Search over pressure for the Fermi velocity of CoSe (NiAs type)

Goal: find the pressure at which the Fermi velocity of CoSe (NiAs type) reaches 3.281 ×10⁵ m/s, within 0.007 ×10⁵ m/s. Calculations with PW91 in Elk. The crystal structures used here had been relaxed with PBEsol. The grid of settings is fixed at 0, 2, 4 and 8 GPa, so every run has to use one of these.

The first calculation, at 0 GPa, returns 3.224 ×10⁵ m/s. Starting at an end of the range gave a value that was too low. That leaves settings on one side only. The next run uses 4 GPa and gives 3.293 ×10⁵ m/s. Between 0 GPa and 4 GPa the target is crossed, so 2 GPa is tried: 3.259 ×10⁵ m/s. 2 GPa and 4 GPa are adjacent settings whose results enclose 3.281 ×10⁵ m/s. Neither is within tolerance, so the search stops without a match. 4 GPa is nearer, at 3.293 ×10⁵ m/s. By linear interpolation the target would be reached at about 3.3 GPa.